**Mean nearest-neighbour distance of Si3N4 (I-43d) as a function of strain along [111] under uniaxial stress**

For Si3N4 (I-43d), the strain along [111] under uniaxial stress is varied until the mean nearest-neighbour distance reaches 1.7449 Å, within 0.0010 Å. Each value comes from PBEsol in the unnamed plane-wave code. Only the settings -2, -1, 0, +1 and +2 % are available for runs.

At 0 %, the calculation gives 1.7473 Å. Stretching a crystal usually moves its atoms apart. With the value so far too high, the search continues at −1 %, which yields 1.7414 Å. No setting reaches the target. −1 % and 0 % are neighbouring settings whose results bracket 1.7449 Å, but neither lies within the tolerance. The closer one is 0 %, with 1.7473 Å. A straight line between the two results reaches the target at about −0.4 %.